**Search over strain along [001] under uniaxial stress for a chosen transverse strain in Al2Au (antifluorite)**

Aim: find the strain along [001] under uniaxial stress at which Al2Au (antifluorite) has a transverse strain of -0.33 %, within 0.06 %. Calculations with PBEsol in SIESTA. Available settings for the runs: -1.6, -0.8, +0.8 and +1.6 %. No other values can be run.

Starting at -1.6 %, the result is 0.61 %.
With the value too high, -0.8 % is taken next, since a crystal that is stretched in one direction usually shrinks across it. Obtained: 0.31 %.
Straight-line estimate: +0.91 %. Next run at the nearest available setting, +0.8 %. Result -0.32 %.
The target was -0.33 %, and this result is within tolerance. Done.